Our task is to find the isotropic strain at which CoPdO2 (R-3m) has a shortest interatomic distance of 1.869 Å, within 0.004 Å. Calculations with r2SCAN, run in the unnamed plane-wave code, will answer it. Only the settings -3.53, -3.19, -1.51, 0 and +1.13 % are open to calculation, and no values in between can be tried.

At -3.53 %, the starting point, the result is 1.832 Å. So far the value is too low. Physics gives a clear hint here: stretching the lattice lengthens the bonds. Following that hint, we move to -1.51 % and obtain 1.867 Å. That is close enough to the target of 1.869 Å, so we stop.